The target was a band gap of 4.67 eV, with a tolerance of 0.20 eV, and the candidates were 10 crystals of space group R3. Each run used WC in FLEUR and covered a single candidate. All crystal structures had been relaxed beforehand with PBEsol.

The table below listed the candidates with their mean atomic mass, which was known before the search began.

```
candidate,mean atomic mass (u)
Co3RuSi4,49
Co3MoGe4,70
CoNi3Sn4,89
Mn3MoGe4,69
LaScIn2O6,51
La4Y2O9,58
Cd2GeSnO6,51
ScAlGaInO6,35
Al3GaO6,25
HfZnGeSnO6,53
```

The choice was guided by earlier results for crystals of space group R3: among them, a higher mean atomic mass mostly came with a smaller band gap.

1. The search started with CoNi3Sn4. Its band gap was 0.00 eV.
2. Since the value was below the target, the search moved to a lower mean atomic mass with Co3RuSi4, at 49 u, which gave 0.00 eV.
3. The value lay below the target, so the search moved to a lower mean atomic mass. For Al3GaO6, with 25 u, the calculation gave 4.77 eV.

This crystal fell within the tolerance, so the search was complete after three runs.